This example asks at which strain along [110] under uniaxial stress the uniaxial stress of BeSe (zinc blende) equals 1.46 GPa, to within 0.30 GPa. We answer it by calculations in MACE 0.3.16 with MACE-MPA-0. Calculations are available only at the following settings: -2.4, -1.2, +1.2 and +2.4 %.

A first run at -2.4 % yields -3.17 GPa.

The value so far is too low. Since more stretching needs more tensile stress, the next setting should lie on the side this indicates, so we try -1.2 %. It gives -1.53 GPa.

If we draw a straight line through the last two results, it meets the target near +1.0 %. We run at +1.2 %, the closest setting available, and obtain 1.45 GPa.

This is within the tolerance of the target, so the search ends here.

The runs described above are set out in the next table, in the same order in which they were carried out.

```json
[
  {"strain (%)": -2.4, "uniaxial stress (GPa)": -3.17},
  {"strain (%)": -1.2, "uniaxial stress (GPa)": -1.53},
  {"strain (%)": 1.2, "uniaxial stress (GPa)": 1.45}
]
```